# Search over strain along [010] under uniaxial stress for the target band gap of AlBN2 (Cm)

We looked for the strain along [010] under uniaxial stress at which the band gap of AlBN2 (Cm) comes to 2.71 eV, allowing a tolerance of 0.02 eV. Each run used PBE in CP2K 2026.2. The crystal structures were relaxed beforehand with PBEsol, a different method from the one used for the values here. Bear in mind that we can only look at 0, +1.5, +3 and +4.5 %, since those are the settings for which runs can be done here.

The first run, at 0 %, gives 2.29 eV. The first run sat at one end of the available settings and its value came out too low. That leaves only the settings on one side, so the next run uses +1.5 %, which gives 2.49 eV. A straight-line estimate through the last two runs lands at about +3.1 %. Since +3 % is the nearest available setting, that was run next, giving 2.62 eV. A straight line through the last two runs reaches the target at about +4.0 %. The nearest available setting is +4.5 %, which gives 2.70 eV. That meets the target within the tolerance, which ends the search after four runs.